**The density of crystals that contain oxygen and the selection of a candidate**

To find which of 11 crystals that contain oxygen reaches a density of 2.14 g/cm³ within 0.20 g/cm³, the candidates are calculated one by one with PBE in VASP 6.6.1.

Already known for all candidates, the mean atomic mass is collected in the table below.

```
candidate          mean atomic mass (u)
Cd2Cu2O (P-3m1)                    73.6
Ir3O (P6_3/mmc)                   148.2
GaInO (P1)                         66.8
Fe3PbO4 (P4/mmm)                   54.8
Mg3O (Cu3Au type)                  22.2
La3Hf2O3 (R-3m)                   102.7
SnO (CsCl type)                    67.4
Sb2TeO2 (P1)                       80.6
K2PtO2 (P-3m1)                     61.1
Be2SeO4 (I-4)                      23.0
HgO (P6/mmm)                      108.3
```

For crystals that contain oxygen, earlier results indicate that a higher mean atomic mass usually comes with a higher density. The search uses this as a guide.

A first calculation for La3Hf2O3 yields 8.20 g/cm³. Since the value is too high, a crystal with a lower mean atomic mass is chosen next. This is Fe3PbO4, with 54.8 u, and it gives 8.03 g/cm³. With the value too high, Mg3O follows, having a lower mean atomic mass of 22.2 u. It gives 2.12 g/cm³. At 2.12 g/cm³, the result for Mg3O meets the target. In all, three runs were needed.